At which share of As replaced by P does the mean nearest-neighbour distance of AlGa4SbAs4 (Cm) reach 2.504 Å, within 0.005 Å? We answer this with SevenNet-l3i5 calculations in SevenNet 0.13.0. Only the settings 0, 25, 50, 75 and 100 % are available for runs.

We start at 25 % and get 2.468 Å. This is below the target, but one point does not give a direction. A second run at 0 % gives 2.506 Å. That is close enough to the target of 2.504 Å, and we are done after two runs.